## Search over pressure for a target maximum zone-centre phonon frequency without LO shift in AlCo (CsCl type)

Goal: find the pressure at which the maximum zone-centre phonon frequency without LO shift of AlCo (CsCl type) reaches 331.37 cm⁻¹, within 3.00 cm⁻¹. Calculations with revPBE in SIESTA 5.4.2 are used to answer this. Of all possible settings, only 0, 5, 10, 15 and 20 GPa can be used in a run.

A first run is made at 5 GPa and gives 345.74 cm⁻¹. The value lies above the target. Since one run cannot tell which direction helps, a second is made at 10 GPa, with 349.72 cm⁻¹. Wrong direction. Switching to the other side, 0 GPa gives 331.73 cm⁻¹. Close enough to 331.37 cm⁻¹. Done after three runs.

Every run mentioned above appears in the table below, in run order.

| pressure (GPa) | max. phonon at Γ, no LO shift (cm⁻¹) |
|---|---|
| 5 | 345.74 |
| 10 | 349.72 |
| 0 | 331.73 |